We look for the biaxial strain in the (010) plane that brings the density of ZrPtSi2 (Pmn2_1) to 8.89 g/cm³ (tolerance 0.02 g/cm³), using PET-OMat-S in UPET. Runs are possible only at -2.4, -1.2, 0, +1.2 and +2.4 %.

At 0 %, the first result is 8.94 g/cm³. The value so far is too high. Since stretching a crystal usually lowers its density, the next run uses +2.4 %. It gives 8.71 g/cm³. The results at 0 % and +2.4 % bracket the target, so +1.2 %, between them, comes next and gives 8.82 g/cm³. The search ends without a match. The target of 8.89 g/cm³ lies between the results for 0 % and +1.2 %, two neighbouring settings, yet both miss by more than the tolerance. 0 % comes closest and gives 8.94 g/cm³. Linear interpolation puts the target at about +0.5 %.